Goal: among 9 films that contain gallium, one with a band gap of 2.90 eV, within 0.10 eV. Candidates run one by one with PBEsol in GPAW. The table gives the mean nearest-neighbour distance of each candidate, taken from earlier calculations.

| candidate | crystal structure | film | mean nearest-neighbour distance (Å) |
|---|---|---|---|
| SrAlGa(11-20) | P-6m2 | 4.4 Å | 2.72 |
| Nb4GaSe8(001) | F-43m | 15.5 Å | 2.48 |
| Al4Ga(001) | C2/m | 18.2 Å | 2.79 |
| GaF3(10-10) | R-3c | 7.2 Å | 1.84 |
| LiGaS2(010) | Pna2_1 | 11.8 Å | 2.29 |
| GaAuTeSe(11-20) | R3m | 6.4 Å | 2.47 |
| AlGaIrRu(110) | P4mm | 4.2 Å | 2.54 |
| AlGa4As5(100) | Imm2 | 6.0 Å | 2.46 |
| NaGaTe2(101) | I4/mcm | 15.5 Å | 2.77 |

For films that contain gallium, earlier results link a larger mean nearest-neighbour distance mostly to a smaller band gap, which guides the next choice.

Run 1 is AlGa4As5(100), with band gap at 0.19 eV.

That is too low, so the next candidate has a smaller mean nearest-neighbour distance: GaF3(10-10), with 1.84 Å. It gives 3.57 eV.

This is too high, so a crystal with a larger mean nearest-neighbour distance is taken next: LiGaS2(010), whose mean nearest-neighbour distance is 2.29 Å. It gives 2.90 eV.

This is the crystal sought, found after three runs.